Here the question is which of 9 crystals that contain sulfur reaches a density of 2.3 g/cm³ within 0.2 g/cm³, answered by calculating one candidate at a time with PET-OMAD-S in UPET 0.3.1. The table that follows gives the mean atomic mass of each candidate, known in advance.

\begin{tabular}{lrr}
\hline
candidate & structure & mean atomic mass (u) \\
\hline
Li3VS4 & P-43m & 25.00 \\
SiS2 & P3\_221 & 30.74 \\
LiInS2 & I-42d & 46.47 \\
Pb4Se3S & Pm-3m & 137.22 \\
AlInS3 & R32 & 47.60 \\
LuTaS2 & P-6m2 & 105.01 \\
Ni3Pb2S2 & R-3m & 93.51 \\
ZnCuS2 & C2/m & 48.26 \\
CdS & wurtzite & 72.23 \\
\hline
\end{tabular}

Earlier results for crystals that contain sulfur show that those with a higher mean atomic mass mostly have a higher density. This trend guided the choice of candidates.

The search opens with ZnCuS2, whose density comes out at 5.0 g/cm³.

Too high. A crystal with a lower mean atomic mass is chosen, Li3VS4 (25.00 u), and gives 1.6 g/cm³.

Joining the last two results by a straight line gives an estimated mean atomic mass of about 29.79 u, and SiS2, with 30.74 u, is the closest candidate left. Its result is 2.4 g/cm³.

Hence this crystal is the one being looked for, and no further candidates need to be examined.